### Finding a crystal with a given minimum direct gap among crystals of space group P2_1/c

Below, 9 crystals of space group P2_1/c are examined one at a time until one has a minimum direct gap within 0.08 eV of 1.23 eV. Each minimum direct gap is calculated with PBEsol+D3(BJ) in GPAW. The atomic positions and cell shapes were taken from a prior relaxation with HSE06+D3. Before the search, we already know the mean atomic mass of each candidate, as listed below.

| candidate | mean atomic mass (u) |
|---|---|
| AuCl3 | 75.83 |
| SiS2 | 30.74 |
| H3SeC4 | 16.25 |
| ZnH6C2 | 10.61 |
| SiTe2 | 94.43 |
| TeH3C4 | 22.33 |
| SnS2 | 60.94 |
| H3C4S | 10.39 |
| H3C4O | 8.38 |

For crystals of space group P2_1/c, earlier results suggest that a higher mean atomic mass usually comes with a smaller minimum direct gap, and the search follows this.

1. Starting with H3C4O, we obtain 3.03 eV.
2. The result lies above the target, so the search moves to a higher mean atomic mass. SnS2, at 60.94 u, gives 1.88 eV.
3. A linear estimate from the last two results points to a mean atomic mass of about 90.65 u. The closest candidate left is SiTe2, at 94.43 u. It gives 1.26 eV.

This crystal meets the target of 1.23 eV, and the search stops after three runs.